Calculations with MEAM in LAMMPS 22 Jul 2025 were made one candidate at a time to find which of 8 crystals of space group P-3m1 that contain nickel had a maximum zone-centre phonon frequency without LO shift of 242 cm⁻¹, with a tolerance of 3 cm⁻¹.

Earlier calculations had already given the volume per atom for every candidate. These values are collected below.

```
candidate  volume per atom (Å³)
TiAl2Ni3                   12.2
NiPd                       13.1
MnFe2Ni9                   11.3
Al2Ni                      14.1
NiPd5                      14.2
Ni2Pd                      12.5
Fe3Co2Ni                   11.6
Ti2Ni                      15.0
```

Previous results had indicated that, among crystals of space group P-3m1 that contain nickel, a larger volume per atom usually meant a lower maximum zone-centre phonon frequency without LO shift, and candidates were chosen with this in view. The first crystal calculated was Fe3Co2Ni. Its maximum zone-centre phonon frequency without LO shift came out at 295 cm⁻¹. This was too high, so a crystal with a larger volume per atom was taken next: NiPd, whose volume per atom was 13.1 Å³. It gave 258 cm⁻¹. By a linear estimate through the last two results, the target lay at a volume per atom of about 13.7 Å³. Of those not yet calculated, Al2Ni, at 14.1 Å³, came closest. It gave 314 cm⁻¹. The calculation for Al2Ni went against the rule of thumb and led away from the target. Evidently more than the volume per atom mattered. The search went on. Since the result was too high, the search moved to Ti2Ni, a crystal with a larger volume per atom of 15.0 Å³. Its value was 241 cm⁻¹. It was thus the crystal that had been looked for, with a result matching the target of 242 cm⁻¹.